The question now is at which thickness of a film with (101) faces the net spin moment per atom of MnAl (P4/mmm) reaches 1.189 μB, to within 0.002 μB. I answer it with PBEsol calculations in the unnamed plane-wave code. My calculations are limited to the following settings: 6.4, 8.5, 10.7 and 12.8 Å.

Starting at 8.5 Å, I find 1.215 μB.

The result lies above the target, and a second run is needed to find the direction. At 6.4 Å it comes out at 1.286 μB.

That moved away from the target. The next run is therefore at 12.8 Å, on the other side, and gives 1.190 μB.

This is near enough to 1.189 μB, and the search is finished.

Here I summarise all of the runs above, keeping the order in which I made them.

```
thickness (Å),net moment per atom (μB)
8.5,1.215
6.4,1.286
12.8,1.190
```